## Search for the share of Ti replaced by Sn that gives TiO2 (rutile) the wanted lattice parameter a

At which share of Ti replaced by Sn does the lattice parameter a of TiO2 (rutile) reach 4.60 Å, within 0.01 Å? This was determined with PET-MAD-S 1.6 calculations in UPET. At 0, 25, 50, 75 and 100 %, and at no other setting, runs could be performed.

The first run, at 100 %, gives 4.76 Å. At the outermost setting the value already exceeded the target, which leaves settings on one side only. Of these, 75 % is run next, with a result of 4.72 Å. Since the previous step helped but fell short, 50 % is tried next and gives 4.68 Å. A further step in the same direction, to 25 %, gives 4.64 Å. Still short of the target, the search continues further on at 0 %, where the result is 4.60 Å. With this value inside the tolerance, the search is complete.